Which of the crystals of space group I-4 has the elastic constant C11 we want?

Which of 13 crystals of space group I-4 has an elastic constant C11 of 105 GPa, within 10 GPa? Calculations with MACE-MPA-0 in MACE, one candidate at a time, can find out.

Previous calculations supply the formation energy for all of the candidates, collected here.

```
candidate   formation energy (eV/atom)
Ga2CdO4                          −1.77
Li2ZnSnS4                        −0.91
HfNbGe2O8                        −2.48
LiAgB2Se4                        −0.31
ZnAlGaSe4                        −0.75
Ga5Sb4As                         −0.19
AlAgPbTe4                        −0.22
Ga4InSb5                         −0.15
GaCuBSe4                         −0.27
AlGa4N5                          −0.71
HfZn4SiO8                        −2.20
ZrHfTiSiO8                       −3.31
LaScTa2O8                        −3.30
```

Earlier results for crystals of space group I-4 show that those with a higher formation energy mostly have a lower elastic constant C11, which helps guide the choice.

A calculation for Li2ZnSnS4 opens the search and yields 54 GPa. To bring the value up, a crystal with a lower formation energy is chosen: HfZn4SiO8, at −2.20 eV/atom. It gives 120 GPa. By a linear estimate from the last two results, the target lies near a formation energy of −1.91 eV/atom. The closest remaining candidate is Ga2CdO4, at −1.77 eV/atom, which yields 104 GPa. This crystal fits, and the search ends here.